Suppose we need MoP2 (Cmc2_1) with a maximum zone-centre phonon frequency without LO shift of 505.01 cm⁻¹, within 3.00 cm⁻¹. Which biaxial strain in the (100) plane achieves this? Calculations with r2SCAN in the unnamed code will tell. Calculations are available only at the following settings: -2, -1, 0, +1 and +2 %.

To start, we try 0 %, which gives 535.56 cm⁻¹.

So far the value is above the target. A second point at +2 % gives 505.72 cm⁻¹. Since this result is within the tolerance of the target, no further run is needed.